**Finding a crystal with a set density among crystals of space group P-3m1**

The task is to find which of 10 crystals of space group P-3m1 has a density of 9.2 g/cm³, within 0.3 g/cm³. The density is calculated one candidate at a time with LDA in VASP 6.6.1.

What we did know from the start is the mean atomic mass of each crystal:

| candidate | mean atomic mass (u) |
|---|---|
| BaCa2As2 | 73.5 |
| Cs4BaNa7 | 69.2 |
| InAuSn2 | 137.3 |
| TiNbPb2Se6 | 102.9 |
| Al3Co2 | 39.8 |
| MgAl2 | 26.1 |
| BaCa2Sb2 | 92.2 |
| BaCa2Bi2 | 127.1 |
| LiAuSn2 | 110.3 |
| Ge2P2Te | 67.0 |

Earlier results for crystals of space group P-3m1 show that those with a higher mean atomic mass mostly have a higher density. That gives a sensible way to choose which candidate to try. For the first run I took Al3Co2, and the result is 5.1 g/cm³. The value is too low. Going to a higher mean atomic mass leads to TiNbPb2Se6 at 102.9 u, which gives 7.3 g/cm³. Since the value falls short, the next candidate is BaCa2Bi2, whose mean atomic mass of 127.1 u is higher. The result is 5.5 g/cm³. The rule of thumb did not hold for BaCa2Bi2, whose value moved away from the target. The mean atomic mass is only part of the picture, and the search goes on. Since the value falls short, the next candidate is InAuSn2, whose mean atomic mass of 137.3 u is higher. The result is 9.1 g/cm³. This crystal is the answer, since its result is within the tolerance of the target.